Locating the biaxial strain in the (001) plane that gives Sn2OF2 (C2/m) a chosen volume per atom

Calculations with rev-vdW-DF2, run in VASP, are used to find the biaxial strain in the (001) plane at which Sn2OF2 (C2/m) has a volume per atom of 18.91 Å³ to within 0.02 Å³. The available settings are limited to -1, -0.5, 0, +0.5 and +1 %.

At +0.5 %, the first result is 18.79 Å³. With the result too low and given that stretching a crystal usually gives it more volume, the search moves to +1 %: 18.91 Å³. That is close enough to 18.91 Å³, and the search finishes here.